# A worked example: setting the volume per atom of In2Hg3S6 (P3m1) through the strain along [11-20] under uniaxial stress

The task is to find the strain along [11-20] under uniaxial stress at which In2Hg3S6 (P3m1) has a volume per atom of 25.426 Å³, allowing a deviation of 0.004 Å³. To do so, we perform calculations with rev-vdW-DF2 in VASP 6.6.1. In the present case, a calculation can be run at 0, +1, +2 and +3 % only.

We begin at 0 % and obtain 25.371 Å³.

The current value is too low. From physics we expect the following: stretching a crystal usually gives it more volume. Following this, we continue with +1 % and obtain 25.401 Å³.

A linear estimate from the last two runs places the target near +1.8 %. The closest setting we can use is +2 %, and there the result is 25.425 Å³.

The result meets the target of 25.426 Å³ within the tolerance, and no further runs are needed.